Among 12 crystals of space group P-3m1, the goal is a minimum direct gap of 1.064 eV, within 0.080 eV. Candidates are calculated individually with rev-vdW-DF2 using CP2K 2026.2.

The table below lists the mean nearest-neighbour distance of each candidate, as known from earlier calculations.

| candidate | mean nearest-neighbour distance (Å) |
|---|---|
| PbBi4Te7 | 3.180 |
| BaMg2Sb2 | 3.052 |
| Hf2PtSe2S4 | 2.526 |
| Na2PtF6 | 2.104 |
| Rb2PtF6 | 2.193 |
| MgH2O2 | 1.208 |
| BaZn2P2 | 2.642 |
| Ge2As2Te5 | 2.950 |
| CdGe2I6 | 3.057 |
| Sc2Ge2Se5 | 2.733 |
| PtSnSe2S2 | 2.586 |
| Sr2Bi2Se5 | 3.022 |

To choose the next candidate, it helps that for crystals of space group P-3m1 a larger mean nearest-neighbour distance has mostly gone with a smaller minimum direct gap in earlier results.

1. The first candidate is Rb2PtF6, with a minimum direct gap of 2.558 eV.
2. This is too high. Going to a larger mean nearest-neighbour distance leads to Ge2As2Te5, at 2.950 Å, which gives 0.486 eV.
3. Fitting a straight line to the last two results suggests a mean nearest-neighbour distance of about 2.739 Å. Among the remaining candidates, Sc2Ge2Se5 (2.733 Å) is nearest, and it gives 0.834 eV.
4. A linear estimate based on the last two results points to a mean nearest-neighbour distance of around 2.590 Å. I took PtSnSe2S2, whose mean nearest-neighbour distance of 2.586 Å is closest, and got 1.012 eV.

With this result the crystal counts as a match for 1.064 eV, and no further candidates need to be checked.